Target band gap for GaIn3Se4 (single layer): scan of strain along the line at right angles to a shortest lattice vector under uniaxial stress

At which strain along the line at right angles to a shortest lattice vector under uniaxial stress does the band gap of GaIn3Se4 (single layer) reach 1.36 eV within 0.02 eV? Determined by calculations with PBE in GPAW. Of all settings, only 0, +1.2, +2.4 and +4.8 % can be used for runs.

Starting at 0 %, the result is 1.43 eV. The first run used the extreme setting, and its value was too high, so only settings on one side remain. Next is +1.2 %, giving 1.35 eV.

That matches 1.36 eV within tolerance, and the search stops here, after two runs. Interpolating between runs gives about +1.05 % for exactly 1.36 eV.